The lattice parameter a of AlN (zinc blende) is to be brought to 4.37 Å, within 0.01 Å, by adjusting the share of Al replaced by Ga. All runs use r2SCAN in the unnamed plane-wave code. The admissible settings are limited to 0, 25, 50, 75 and 100 %.

A first calculation is made at 50 %, with the result 4.43 Å. The first value lies above the target. To determine which way to proceed, a second calculation is made at 100 %, giving 4.50 Å. The straight line through the previous two results meets the target at about 7 %. Taking the nearest available setting, 0 %, the value obtained is 4.37 Å. This meets the target within the tolerance. The search concludes after three runs.